## Search among films with (11-20) faces that contain arsenic for a specified minimum direct gap

Which of 8 films with (11-20) faces that contain arsenic has a minimum direct gap of 0.5 eV within 0.1 eV? To answer this, candidates were calculated one after another using PBEsol as implemented in VASP. For reference, the values of mean nearest-neighbour distance obtained in earlier calculations are summarised below for all candidates.

| candidate | crystal structure | film | mean nearest-neighbour distance (Å) |
|---|---|---|---|
| KSr2AsI2(11-20) | P-6m2 | 6.7 Å | 3.17 |
| GaInAsP(11-20) | R3m | 4.1 Å | 2.38 |
| In5As2P3(11-20) | R3m | 4.2 Å | 2.52 |
| InAs(11-20) | wurtzite | 8.6 Å | 2.61 |
| Ga3In2SbAs4(11-20) | R3m | 8.4 Å | 2.50 |
| In5Sb3As2(11-20) | R3m | 6.7 Å | 2.73 |
| CaAgAs(11-20) | P6_3/mmc | 4.4 Å | 2.71 |
| Al2GaSbAs2(11-20) | P3m1 | 8.3 Å | 2.48 |

For films with (11-20) faces that contain arsenic, earlier calculations indicate that the minimum direct gap is mostly smaller where the mean nearest-neighbour distance is larger. This relation informed the order in which candidates were examined.

The first calculation, for In5As2P3(11-20), yields a minimum direct gap of 1.7 eV. This is too high, so a crystal with a larger mean nearest-neighbour distance was chosen next: KSr2AsI2(11-20), with a mean nearest-neighbour distance of 3.17 Å. It gives 0.3 eV. The result is under the target, so we moved to In5Sb3As2(11-20), a crystal with a smaller mean nearest-neighbour distance (2.73 Å). Its value is 0.5 eV. This is the crystal sought, identified after three runs.